**Finding the biaxial strain in the (0001) plane at which PtSe2 (CdI2 type) reaches a target volume per atom**

The volume per atom of PtSe2 (CdI2 type) depends on the biaxial strain in the (0001) plane. Using vdW-DF-cx in VASP 6.6.1, we search for the setting that brings it to 19.88 Å³, within 0.01 Å³. Only the settings -3, -2, -1 and 0 % can be used in the calculations.

Starting at 0 %, the value comes out as 20.02 Å³.

Because the current value is too high and stretching a crystal usually gives it more volume, the setting is moved accordingly. The run at −2 % gives 19.88 Å³. The result falls within the tolerance, and the search stops after two runs.